From 11 crystals that contain lanthanum, find one with a volume per atom of 14.826 Å³, to within 0.800 Å³. Candidates are calculated singly with r2SCAN in VASP 6.6.1.

The mean atomic mass of each candidate is already known:

| candidate | structure | mean atomic mass (u) |
|---|---|---|
| La3TeS2 | I4/mmm | 101.41 |
| La5Sb3 | P6_3/mcm | 132.48 |
| LaPb2Bi | P4/mmm | 190.57 |
| La2SnPbO6 | P4/mmm | 69.97 |
| La2FeO4 | Fmmm | 56.81 |
| La2AlRuO6 | I4/m | 50.19 |
| La2HfTe2N2 | P-6m2 | 105.65 |
| LiLaV2O7 | I-4m2 | 32.70 |
| La3Y3Nb2O14 | C2 | 49.69 |
| LaZn3O4 | P-43m | 49.88 |
| LaTaSn2O6 | Fm-3m | 65.33 |

Earlier results for crystals that contain lanthanum show that those with a higher mean atomic mass mostly have a larger volume per atom. This guides the choice of the next candidate. For LiLaV2O7, the first candidate, the calculation gives 11.729 Å³. Below the target: a higher mean atomic mass is needed, and La2AlRuO6, at 50.19 u, gives 11.679 Å³. With La2AlRuO6, the result moved away from the target, which the rule of thumb did not predict. Mean atomic mass is not everything, and the search continues. Since the value is too low, the search moves to a higher mean atomic mass. The choice is La2SnPbO6 (69.97 u), which gives 15.350 Å³. This is the crystal that was looked for, so the search ends here.